At which biaxial strain in the (0001) plane does the band gap of BiOF (R-3m) come to 2.88 eV, within 0.01 eV? Calculations with WC, run in Quantum ESPRESSO, are used to find out. Structural relaxation was carried out separately, with PBEsol, before these values were calculated. Calculations are available only at -3.6, -2.4, -1.2 and 0 %.

The first run, at 0 %, gives 2.91 eV.

With the first result too high at an end of the range, only one side of the settings was left to try. Setting -2.4 % came next and yielded 2.85 eV.

On a linear estimate from the two latest runs, the target lies near -1.2 %. The nearest setting is -1.2 %, giving 2.88 eV.

As this is within the tolerance around the target, the search ends.

Each calculation mentioned above appears in the following table, ordered as it was run.

```
strain (%)  band gap (eV)
0                    2.91
-2.4                 2.85
-1.2                 2.88
```